## Finding the biaxial strain in the (001) plane that gives Si4GeSnN8 (Pm) the wanted volume per atom

At which biaxial strain in the (001) plane does the volume per atom of Si4GeSnN8 (Pm) come to 12.084 Å³, within 0.030 Å³? Calculations with GFN1-xTB in tblite answer this. You may choose from -1.5, 0, +1.5 and +3 %, and no other settings are possible.

Starting at 0 %, the result is 11.664 Å³. So far the result is too low, and it is known that stretching a crystal usually gives it more volume. The search therefore continues with +1.5 % and obtains 11.880 Å³. Taking a straight line through the last two points, the target falls at about +2.9 %. Running at the nearest setting, +3 %, gives 12.095 Å³. This result lies within the tolerance, and the search ends here.

All the runs from this section are collected in the following table, in the order they were carried out.

```
strain (%)  volume per atom (Å³)
0                         11.664
1.5                       11.880
3                         12.095
```